Search over pressure for BaSrSeO (P4/mmm): the band gap should come to 1.570 eV within 0.009 eV. Calculations: LDA, FLEUR. The calculations used structures previously relaxed with PBE. Calculations can be done at 0, 2, 4 and 6 GPa only.

Run 1 at 0 GPa yields 1.685 eV.

With the first run at one end of the range and its value too high, there is only one direction left to search. 4 GPa comes next and yields 1.565 eV. This meets the target within the tolerance, and no further runs are needed.